Calculations with PET-OMAD-S+D3(BJ) in UPET were performed for one candidate at a time, to identify which of 11 point defects in crystals that contain silicon has a substitution energy of 3.67 eV within 0.10 eV.

Values of the distance to the site's neighbours from earlier calculations are collected below for all candidates.

```
candidate  crystal structure                      defect  mean distance to neighbours (Å)
MgSiAs2                I-42d   P-doped, cell of 32 atoms                            2.381
GeSiC2                 P-6m2  As-doped, cell of 36 atoms                            2.240
SiGe7                 Pmn2_1  Sb-doped, cell of 32 atoms                            2.608
SiGeO4               P-42_1m  Sn-doped, cell of 24 atoms                            1.995
Si7Ge6C                   R3  Al-doped, cell of 28 atoms                            2.407
Si7Ge2C3                  Cm  In-doped, cell of 36 atoms                            2.501
SiGe3O8                 Pmmm  Sb-doped, cell of 48 atoms                            1.946
SiC                   P6_3mc   P-doped, cell of 32 atoms                            2.120
Ru4Si3Ge                  R3  Ga-doped, cell of 32 atoms                            2.691
SiO2                    C2/c  Ge-doped, cell of 36 atoms                            1.735
Si5SnC6                   R3   B-doped, cell of 24 atoms                            1.995
```

Among point defects in crystals that contain silicon, a larger distance to the site's neighbours has mostly gone with a lower substitution energy in earlier results, and the selection was made accordingly.

The calculation for Sb-doped SiGe3O8, taken first, yields 2.51 eV.

This is below the target, so a crystal with a smaller distance to the site's neighbours was chosen next: Ge-doped SiO2, whose distance to the site's neighbours is 1.735 Å. It gives 3.71 eV.

With this result within the tolerance, the search is complete. It required two runs.